### Adjusting biaxial strain in the (10-10) plane to reach a target volume per atom for WMoSb2 (P-6m2)

PBE calculations in VASP are used to find the biaxial strain in the (10-10) plane at which WMoSb2 (P-6m2) has a volume per atom of 20.17 Å³, to within 0.02 Å³. Calculations can be done at -0.8, 0, +0.8 and +1.6 % only.

Run 1 at 0 % yields 20.03 Å³.

So far the result is too low. Because stretching a crystal usually gives it more volume, the search moves to +0.8 %. The result there is 20.17 Å³.

This meets the target within the tolerance, and no further runs are needed.